The aim is to find, among 10 crystals of space group C2, a crystal whose band gap is 3.68 eV, to within 0.20 eV. Candidates are calculated one after the other using RPBE in Quantum ESPRESSO 7.5. Before these calculations, all structures had been relaxed with PBEsol.

Each candidate's mean atomic mass is already available, as listed here.

```
candidate      mean atomic mass (u)
Mg2Zn3HgO6                     45.1
ZrTiSi2Ge2                     56.8
In5As3P2                       86.1
HfTiZn2Cu4Se8                  77.7
ZrHfTi2Si4Ge4                  64.0
ZrSiGe2O8                      32.7
Si2SnO6                        30.1
In5Sb2As3                     104.2
Si2GeO6                        25.0
HfTiSi2Ge2                     71.3
```

In earlier results for crystals of space group C2, the ones with a higher mean atomic mass mostly had a smaller band gap. This serves as a guide for the search.

Starting with In5As3P2, the calculation gives 0.15 eV. That is below the target. Next comes Mg2Zn3HgO6, with a lower mean atomic mass of 45.1 u, and it gives 0.78 eV. Too low. Moving to a lower mean atomic mass, the next choice is Si2GeO6 (25.0 u), which yields 4.99 eV. The last two results, joined by a straight line, suggest a mean atomic mass of about 31.3 u. Next is therefore Si2SnO6, at 30.1 u, the nearest remaining candidate, giving 3.60 eV. So this is the crystal in question, and the search stops after four runs.